We asked at which biaxial strain in the (0001) plane the strain normal to the plane of Ti2AlN (P6_3/mmc) reaches -1.4 %, to within 0.1 %, and answered this with PBEsol calculations in the unnamed code. Runs could be performed only at -2.4, -1.2, +1.2 and +2.4 %.

The first run, at -2.4 %, gives 1.5 %.

At this point the value is too high. It is known that a crystal that is stretched in a plane usually gets thinner across it. Following this, we chose +1.2 %, which gives -0.8 %.

The linear estimate based on the last two runs is about +2.1 %. At +2.4 %, the nearest setting available, the result is -1.4 %.

This is within the tolerance of the target, and the search ends here.